## The minimum direct gap of ZrSnSe3S (P3m1) as a function of biaxial strain in the (0001) plane

The question considered here is the biaxial strain in the (0001) plane at which ZrSnSe3S (P3m1) attains a minimum direct gap of 1.87 eV, with a tolerance of 0.01 eV. Calculations with HSE06@PBE, carried out in GPAW 26.7.0, are used to answer it. The underlying structures are those obtained from an earlier relaxation with r2SCAN+D3(BJ). Calculations are available only at -2.4, -1.2, 0, +1.2 and +2.4 %.

The search begins at 0 %, where the result is 1.80 eV. The value is too low, and one run alone does not indicate the direction of change. A second run at -1.2 % is therefore made, giving 1.74 eV. A straight line through the two most recent results suggests the target near +1.4 %. The closest available setting is at +1.2 %, and there the value is 1.84 eV. A linear estimate from the last two runs places the target at about +1.9 %. The run is made at +2.4 %, the nearest available setting, and gives 1.87 eV. The run at +2.4 %, giving 1.87 eV, satisfies the target. The search is complete after four runs.